For Co3Cu (P-6m2), we look for the biaxial strain in the (0001) plane at which the in-plane stress equals 3.3 GPa to within 0.8 GPa. Each run uses PBEsol in GPAW 26.7.0. The setting can take the values -1.6, -0.8, +0.8 and +1.6 %, and runs at intermediate settings are not possible.

The search begins at −1.6 %, which gives −8.4 GPa.

The current result is too low, and more stretching needs more tensile stress. The search accordingly continues with +0.8 % and obtains 3.6 GPa.

With this, the target is met and the search is complete.